Target lattice parameter a of AlP (wurtzite): search over share of Al replaced by Sn

At which share of Al replaced by Sn does the lattice parameter a of AlP (wurtzite) reach 3.8441 Å, within 0.0030 Å? Calculations with MACE-MPA-0+D3(BJ) in MACE answer this. The settings open to calculation are 0, 5.56, 12.5 and 25 %, and no others.

A first run at 25 % yields 3.8982 Å. Because the first run, at the end of the range, already came out too high, the search moves to the remaining side and continues with 5.56 %: 3.8540 Å. By a straight line through the last two runs, the target lies near 1.2 %. At 0 %, the nearest available setting, the result is 3.8429 Å. This is within the tolerance. The search is complete after three runs.